The target is a strain normal to the plane of 0.7 % for YSi (Cmcm), with a tolerance of 0.2 %. We vary the biaxial strain in the (100) plane and compute each setting with PBE in VASP. Runs are possible only at -2.4, -1.2, +1.2 and +2.4 %, and the search therefore stays within this set.

The first run, at +2.4 %, gives -1.5 %. So far the value is too low. We know that a crystal that is stretched in a plane usually gets thinner across it. The next run therefore uses +1.2 % and returns -0.8 %.

From a linear estimate through the last two points, the target lies at about -1.4 %. At the nearest setting, -1.2 %, we find 0.8 %. This is close enough to the target of 0.7 %, and the protocol ends after three runs.